Among 13 crystals that contain titanium, the one with a volume per atom of 9.94 Å³, within 0.40 Å³, was sought by calculating one candidate after another with MS0 in VASP. Known values of the mean atomic mass for all candidates are collected in the following table.

| candidate | mean atomic mass (u) |
|---|---|
| TiVGe (P4/nmm) | 57.1 |
| TiGeO4 (I-4m2) | 30.7 |
| TiO2 (I4_1/amd) | 26.6 |
| TiSiO4 (I-4m2) | 23.3 |
| ZrTiGe (P4/nmm) | 70.6 |
| TiSe2 (P2_1/c) | 68.6 |
| HfTiGe (P4/nmm) | 99.7 |
| HfTi3Se8 (P1) | 79.5 |
| HfTiN2O (I4mm) | 54.1 |
| Ti4CN3 (Cmmm) | 30.7 |
| TiAu (CsCl type) | 122.4 |
| TiMo3 (Fm-3m) | 83.9 |
| TiVO4 (I-4m2) | 27.1 |

Earlier results for crystals that contain titanium show that those with a higher mean atomic mass mostly have a larger volume per atom, and this guided the choice of candidates.

The first calculation, for TiMo3, gives a volume per atom of 15.52 Å³. Since the result lies above the target, the next candidate has a lower mean atomic mass. It is TiGeO4, at 30.7 u, and it gives 11.06 Å³. Being too high, the result leads to TiO2, a candidate with a lower mean atomic mass of 26.6 u. Its calculation gives 11.55 Å³. With TiO2, the value moves away from the target rather than toward it, so the mean atomic mass cannot be the whole story. The search therefore continues. To bring the value down, the search moves to a lower mean atomic mass and takes TiSiO4 (23.3 u), which gives 10.12 Å³. The value is close enough to 9.94 Å³ to identify this crystal as the one sought, after four runs.